This section concerns the pressure needed for the lattice parameter c of HfTa2SiC2 (P-3m1) to reach 9.2896 Å, within a tolerance of 0.0040 Å. I ran r2SCAN calculations in GPAW at successive settings. Calculations can be carried out only at the following settings: 0, 2.5, 5 and 10 GPa.

The initial calculation at 10 GPa resulted in 9.2019 Å.

Given that pressure usually shortens the lattice parameters, and that the value so far was too low, the appropriate next setting was 5 GPa. At this setting I found 9.2432 Å.

From a linear estimate through the last two points, the target should lie at roughly -0.6 GPa. I chose 0 GPa as the nearest available setting, which gave 9.2919 Å.

This lies within the tolerance around the target of 9.2896 Å, so I ended the search after three runs.